Using PBE in Quantum ESPRESSO, candidates among 17 crystals that contain zirconium are calculated one by one until one has an effective electron mass within 0.040 mₑ of 0.223 mₑ. For each candidate, earlier calculations provide the minimum direct gap:

```
candidate          structure  minimum direct gap (eV)
ZrGe3O8                   Pm                     3.26
ZrHfGe2O8               C2/m                     1.42
ZrSiC2                   R3m                     1.04
Ba2ZrTiO6               Amm2                     3.14
MgZrO3      cubic perovskite                     1.06
ZrHfTi2O8                 P2                     2.85
Ba2Zr2N3F3             P-4m2                     1.80
RbZr2InO6              I-42m                     1.72
Zr2SiN4                I-42d                     1.58
Sr2ZrSnO6               I4/m                     3.88
SrZrAl2O6               Imm2                     3.51
ZrHf2TiO8              P-4m2                     2.31
Zr3HfS8                P-4m2                     0.87
ZrSi2C3               P6_3mc                     0.67
Zr2SnN4                 Imma                     1.45
BaZrO3      cubic perovskite                     3.41
ZrNiGe          half-Heusler                     1.03
```

Among crystals that contain zirconium, a larger minimum direct gap has mostly gone with a larger effective electron mass in earlier results, so the search uses this as a guide.

Starting with ZrHfTi2O8, the result is 0.780 mₑ.

That is too high, so a crystal with a smaller minimum direct gap comes next: Zr3HfS8, with a minimum direct gap of 0.87 eV. It gives 0.199 mₑ.

Match found. The search is complete after two runs.